The search concerns 10 crystals that contain gallium. The aim is to find one with a band gap of 4.8 eV ± 0.1 eV, calculating the candidates one at a time with HSE06@PBE in GPAW 26.7.0. The crystal structures were relaxed beforehand with PBE.

The table gives the known mean atomic mass for every candidate.

```
candidate    structure  mean atomic mass (u)
Al2GaN3             Pm                  27.6
YAlGaN3           P2_1                  37.9
AlGaIn2P4           Pc                  56.3
Ga3PO7             R3m                  32.0
Al5GaInAs6P         Cm                  57.1
AlGa2In2N5       I-4m2                  46.6
Al2GaIn3N6        C2/m                  46.0
AlGa2In2N5        C222                  46.6
Ga2InBN4          P3m1                  40.1
YAl2Ga3N6         P3m1                  36.3
```

In earlier results for crystals that contain gallium, the mean atomic mass and the band gap mostly move in opposite directions: a higher mean atomic mass comes with a smaller band gap. The search uses this.

The search starts with AlGaIn2P4, which gives 1.8 eV. The value lies below the target. Next comes Ga3PO7, which has a lower mean atomic mass, namely 32.0 u, and gives 4.8 eV. This crystal is the one sought, and the search ends.